Calculations with PBEsol in SIESTA 5.4.2 are used to locate the strain along [0001] under uniaxial stress at which the volume per atom of SrNbSbS6 (P312) reaches 24.535 Å³ to within 0.040 Å³. Runs are limited to -3, -1.5, 0, +1.5 and +3 %, and no intermediate settings are available.

The initial calculation at +3 % yields 25.209 Å³.

Physically, stretching a crystal usually gives it more volume. As the value so far is too high, the next run was made with +1.5 %, which yields 24.989 Å³.

A linear estimate from the last two results places the target near −1.6 %. We therefore run at −1.5 %, the closest available setting, and obtain 24.559 Å³.

The deviation from the target is now within the tolerance. In all, three runs were made.

All runs mentioned in this section appear in the table that follows, arranged in the order of their execution.

| strain (%) | volume per atom (Å³) |
|---|---|
| 3 | 25.209 |
| 1.5 | 24.989 |
| −1.5 | 24.559 |